The question here is which pressure gives Ti3WSi4 (Pm) a lattice parameter a of 4.9145 Å, within 0.0030 Å, and we settled it with PBE calculations in SIESTA. Calculations are available only at 0, 2.5, 5 and 7.5 GPa, so the answer is limited to these settings.

The search began at 0 GPa, where the value is 4.9711 Å.

So far the result is too high. Because pressure usually shortens the lattice parameters, the search continued with 2.5 GPa and obtained 4.9500 Å.

By a linear estimate from the last two results the target lies near 6.7 GPa, so the next run was at 7.5 GPa, the closest available, giving 4.9126 Å.

The target, 4.9145 Å, is thus reached within the tolerance after three runs, and the search ends.